# Ca2TeSe (R-3m): adjusting biaxial strain in the (10-10) plane to reach a chosen mean nearest-neighbour distance

The question here is which biaxial strain in the (10-10) plane gives Ca2TeSe (R-3m) a mean nearest-neighbour distance of 2.9879 Å, within 0.0030 Å. We calculate the mean nearest-neighbour distance with PET-OMAD-S, using UPET. The calculations are possible at -3, -2, -1 and 0 % and at no other setting.

The search starts at 0 %, where the result is 3.0074 Å.

The current value is too high, and stretching a crystal usually moves its atoms apart. The next setting is therefore −2 %. It returns 2.9697 Å.

A straight line through the last two runs reaches the target at about −1.0 %. The nearest available setting is −1 %, which gives 2.9882 Å.

The result falls within the tolerance, so no further run is needed.